**The strain normal to the plane of NiCu2Ru (Cm) as a function of biaxial strain in the (100) plane**

For NiCu2Ru (Cm), we seek the biaxial strain in the (100) plane at which the strain normal to the plane comes to -0.776 % within 0.200 %, using PET-OMat-S calculations in UPET. Calculations are available only at -2, -1, +1 and +2 %, so the answer must be chosen from these settings.

At -1 %, the starting point, the result is 0.762 %.

Because a crystal that is stretched in a plane usually gets thinner across it, a value that is too high calls for a move to +1 %. That setting gives -0.770 %. This agrees with the target of -0.776 % within the tolerance, so the search ends after two runs.